Finding the pressure that gives Na4PNF2 (P3m1) the wanted lattice parameter c

At which pressure does the lattice parameter c of Na4PNF2 (P3m1) reach 9.912 Å, within 0.050 Å? We answer this with calculations using PBE in VASP. We can only run the calculations at the following settings: 0, 3, 6 and 9 GPa. Values in between are not available.

At 6 GPa, the first calculation gives 10.027 Å. The current result is too high. We can use what we know, namely that pressure usually shortens the lattice parameters, to pick 9 GPa as the next setting. It gives 9.799 Å. Neither 6 GPa nor 9 GPa gets within the tolerance, even though the target of 9.912 Å lies between their results and no setting lies between them. We take 9 GPa as the closest, with 9.799 Å. For a rough idea, a straight line between the two results meets the target at about 7.5 GPa.